We want to find, among 13 crystals that contain selenium, a crystal with a density of 10.1 g/cm³, allowing 0.1 g/cm³ either way. The density is calculated for one candidate after another with OFR2 in VASP. We already have the mean atomic mass for all the candidates, as listed here.

```json
[
  {"candidate": "MgPb2SeS2 (P-3m1)", "mean atomic mass (u)": 97.0},
  {"candidate": "NiTeSe (P3m1)", "mean atomic mass (u)": 88.4},
  {"candidate": "Ba3CaRu2Se9 (P-3m1)", "mean atomic mass (u)": 91.0},
  {"candidate": "CdSe (zinc blende)", "mean atomic mass (u)": 95.7},
  {"candidate": "HgSe (rock salt)", "mean atomic mass (u)": 139.8},
  {"candidate": "MgSe (rock salt)", "mean atomic mass (u)": 51.6},
  {"candidate": "ZnSe (P4_2/mnm)", "mean atomic mass (u)": 72.2},
  {"candidate": "Al2GaCd3As3Se3 (Cm)", "mean atomic mass (u)": 76.9},
  {"candidate": "GaCd2AgSe4 (I-42m)", "mean atomic mass (u)": 89.8},
  {"candidate": "Cd4TeSe3 (P-43m)", "mean atomic mass (u)": 101.8},
  {"candidate": "CdSe (wurtzite)", "mean atomic mass (u)": 95.7},
  {"candidate": "Pb2SeS (P4/mmm)", "mean atomic mass (u)": 131.4},
  {"candidate": "Zn2HgSe3 (I2_12_12_1)", "mean atomic mass (u)": 94.7}
]
```

For crystals that contain selenium, earlier results suggest that a higher mean atomic mass usually goes with a higher density. This helps us decide which candidate to try.

1. The first candidate is ZnSe, and its density comes out as 5.1 g/cm³.
2. We are below the target, so we go to HgSe, whose mean atomic mass of 139.8 u is higher. This gives 10.1 g/cm³.

The search ends with HgSe, at 10.1 g/cm³. That meets the target, and it needed two runs.